Exercise: choosing from crystals that contain aluminium by Debye temperature

The exercise asked which of 11 crystals that contain aluminium had a Debye temperature of 356.27 K, within 20.00 K. The Debye temperature was calculated with MACE-MPA-0 in MACE 0.3.16, one candidate at a time.

Before the search, we gathered the mean nearest-neighbour distance of each candidate from earlier calculations:

\begin{tabular}{lrr}
\hline
candidate & structure & mean nearest-neighbour distance (Å) \\
\hline
ScAlIn2N4 & C2/m & 2.1902 \\
AlGa2P3 & I-4m2 & 2.3813 \\
La3Ti2AlO9 & P4/mmm & 2.0920 \\
AlInAs2 & Amm2 & 2.7617 \\
AlIn3P3N & P3m1 & 2.3543 \\
Al6Sb5As & P-62m & 2.7464 \\
AlCuPt & Imma & 2.5106 \\
AlIn3N4 & R-3m & 2.2587 \\
Sc3AlGaN5 & R3m & 2.1675 \\
CrAl2B6 & R-3m & 1.8854 \\
AlGa3Ag4O8 & P-3m1 & 2.0369 \\
\hline
\end{tabular}

Among crystals that contain aluminium, earlier results showed that the Debye temperature was mostly lower where the mean nearest-neighbour distance was larger. The search followed this trend. We began with ScAlIn2N4 and obtained 592.15 K. Since the last result was too high, a candidate with a larger mean nearest-neighbour distance was taken. For AlCuPt (2.5106 Å), 303.43 K was obtained. Drawing a straight line through the last two results, we estimated that the target lay at a mean nearest-neighbour distance of about 2.4520 Å. The closest remaining candidate was AlGa2P3 (2.3813 Å), which gave 423.17 K. The search was closed after three runs. Based on what had been computed and on the rule that steered the choice of candidates, a mean nearest-neighbour distance between 2.3813 Å and 2.5106 Å was expected for the wanted crystal. No untried candidate fell between those bounds. The result nearest to the goal was 303.43 K, obtained for AlCuPt.